The volume per atom of Li2O (antifluorite) is calculated at several values of biaxial strain in the (001) plane with PBEsol in VASP, until it reaches 7.758 Å³ to within 0.020 Å³. Results can only be obtained for -3, -2, -1 and 0 %.

At 0 %, the first calculation gives 8.035 Å³. At this stage the result is too high. It is known that stretching a crystal usually gives it more volume, so the search moved to -1 %, which gave 7.892 Å³.

The last two runs, joined by a straight line, reach the target at approximately -1.9 %. The next run is therefore at -2 %, which gives 7.751 Å³. As this is within the tolerance around the target, the search ends.